Problem: from 15 crystals that contain caesium, find a crystal with a minimum direct gap of 7.760 eV (tolerance 0.200 eV). The minimum direct gap is computed with G0W0@PBE in VASP 6.6.1 for one candidate at a time. All calculations used structures previously relaxed with PBEsol. For all candidates the mean atomic mass is known in advance:

| candidate | mean atomic mass (u) |
|---|---|
| Cs2AlAgF6 (Fm-3m) | 51 |
| CsGeBr3 (cubic perovskite) | 89 |
| Cs2TiCl6 (Fm-3m) | 58 |
| Cs3Bi (Fm-3m) | 152 |
| Cs2NaYCl6 (Fm-3m) | 59 |
| CsLiTa2O6 (Pmm2) | 60 |
| Cs2BrF (P4/mbm) | 91 |
| CsLiTe (P4/nmm) | 89 |
| Cs2NaLaCl6 (Fm-3m) | 64 |
| CsBrF6 (R-3) | 41 |
| CsKCl2 (R-3m) | 61 |
| CsCdN3O6 (R3) | 35 |
| CsLiSe (P4/nmm) | 73 |
| Cs2IF (P4/mbm) | 103 |
| Cs2O (R-3m) | 94 |

For crystals that contain caesium, earlier results suggest that a higher mean atomic mass usually comes with a smaller minimum direct gap, so the choice follows that trend.

The search begins with Cs2NaYCl6, and the result is 8.003 eV.

The last value is too high. Choosing a higher mean atomic mass leads to CsKCl2, with a mean atomic mass of 61 u, which gives 7.670 eV.

This crystal is the one sought, and the search ends.